Selection by ionisation energy within a set of films with (11-20) faces

We sought to identify which of 11 films with (11-20) faces has an ionisation energy of 5.11 eV, to within 0.04 eV, by calculating the ionisation energy of one candidate at a time with PBE+D3(BJ) in VASP. All calculations were carried out on structures relaxed beforehand with LDA. Earlier calculations provide the band gap of each candidate. These are collected in the following table.

```
candidate	crystal structure	film	band gap (eV)
SiGe2C(11-20)	R3m	3.5 Å	0.71
Mg2ZnCdO4(11-20)	P3m1	8.2 Å	1.68
TlBiTeSe(11-20)	R3m	8.7 Å	0.80
In2SbAs(11-20)	R3m	8.8 Å	0.82
InBP2(11-20)	R3m	7.2 Å	0.57
SiGeSn2(11-20)	R3m	8.4 Å, H-capped	0.80
MgSiO3(11-20)	R-3	9.4 Å	3.81
GaAuTe2(11-20)	P3m1	8.8 Å	0.83
Al4C3(11-20)	R-3m	8.3 Å	0.96
GaAlP2(11-20)	P3m1	9.6 Å	1.69
GaBSbAs(11-20)	R3m	3.8 Å	1.08
```

For films with (11-20) faces, previous calculations indicate that those with a larger band gap mostly also have a higher ionisation energy, and the next candidate was chosen on this basis.

The initial candidate was SiGeSn2(11-20), whose ionisation energy came out at 4.48 eV. With the result below the target, the search moved to GaAlP2(11-20), whose band gap is larger at 1.69 eV, and obtained 5.60 eV. A linear estimate based on the two latest results puts the target near a band gap of 1.30 eV. The nearest remaining candidate is GaBSbAs(11-20), with 1.08 eV, which yielded 5.11 eV. As the value lies within the tolerance, this is the crystal sought, found after three runs.